**Screening crystals that contain titanium by formation energy**

Among 12 crystals that contain titanium, one with a formation energy of -0.38 eV/atom is sought. The tolerance is 0.06 eV/atom. Candidates are calculated one after the other with r2SCAN in VASP.

The volume per atom of every candidate is known from earlier calculations. It is listed below.

| candidate | structure | volume per atom (Å³) |
|---|---|---|
| HfTiTaNbN4 | P2/m | 10.6 |
| TiNbCN | Pmm2 | 10.8 |
| Hf4Ti4C5 | C2/m | 13.7 |
| Ti3Ag | Pm-3n | 16.8 |
| ZrHfTi2Si6Ge2 | C2 | 15.6 |
| TiRuO3 | R-3 | 10.4 |
| TiPtP2Cl2 | P2/m | 19.9 |
| TiMo3N2 | Imm2 | 11.9 |
| ZrTiTa4Si12 | P2 | 14.7 |
| TiMo3 | Cmmm | 15.8 |
| TiAlRh2 | P4/mmm | 14.1 |
| TiVCN | R3m | 9.3 |

Earlier results cover crystals that contain titanium. In them, a higher formation energy usually accompanies a larger volume per atom. That trend guides which candidate comes next.

1. HfTiTaNbN4 is calculated first. Its formation energy is -1.55 eV/atom.
2. That is too low. The next candidate has a larger volume per atom. It is Ti3Ag, with a volume per atom of 16.8 Å³. It gives 0.02 eV/atom.
3. Linear estimate: the target lies at a volume per atom of about 15.2 Å³. Among those left, ZrHfTi2Si6Ge2 is closest, with 15.6 Å³. It gives -0.45 eV/atom.
4. A straight line through the last two results puts the target at a volume per atom of about 15.8 Å³. Of the remaining candidates, TiMo3 comes nearest, at 15.8 Å³. It gives -0.06 eV/atom.

After four runs, the search stops. The wanted crystal should have a volume per atom from 15.6 Å³ to 15.8 Å³. That follows from the results and the rule used so far. No candidate left to try lies in this interval. The closest result is that of ZrHfTi2Si6Ge2, with -0.45 eV/atom.